Problem: at which pressure does the lattice parameter a of AlIn5P6 (P-4m2) reach 4.08 Å, to within 0.01 Å? We answer this with PBEsol calculations in VASP 6.6.1. Keep in mind that calculations are available only at 0, 1.5, 3 and 6 GPa, so the answer has to be one of these settings.

The first run, at 0 GPa, gives 4.11 Å.

So far the result is too high. Recall that pressure usually shortens the lattice parameters. Following that, we try 1.5 GPa next and obtain 4.08 Å.

This meets the target of 4.08 Å within the tolerance, so no further runs are needed.